### Finding the strain along [0001] under uniaxial stress that gives Mo2SeS3 (P3m1) a chosen band gap

Here the strain along [0001] under uniaxial stress serves as the setting to be tuned. The goal is a band gap of 0.553 eV for Mo2SeS3 (P3m1), within 0.009 eV, as calculated with PBE+D3(BJ) in GPAW. The available runs cover the settings -3, -2, -1 and 0 %. No other setting can be run.

The initial setting is 0 %. It gives 0.678 eV. The first run was made at an extreme setting. Its result was too high. This left only the settings on one side as candidates. The next choice was -1 %, which gave 0.619 eV. Drawing a straight line through the last two points places the target near -2.1 %. At -2 %, the nearest setting, the result is 0.559 eV. With this result, the target of 0.553 eV is met within the tolerance. The search is complete.